## Volume per atom of WMoTe2Se2 (P-6m2) as a function of strain along [11-20] under uniaxial stress

At which strain along [11-20] under uniaxial stress does the volume per atom of WMoTe2Se2 (P-6m2) reach 23.03 Å³, within 0.03 Å³? Calculations with rev-vdW-DF2 in VASP 6.6.1 are used to find out. The available settings are limited to -2, -1, 0, +1 and +2 %.

At 0 %, the first result is 22.88 Å³. The value so far is too low. Since stretching a crystal usually gives it more volume, the next run uses +2 %, which gives 23.14 Å³. Drawing a straight line through the last two results puts the target near +1.2 %. We run the nearest available setting, +1 %, and get 23.01 Å³. That falls within tolerance, which finishes the search in three runs.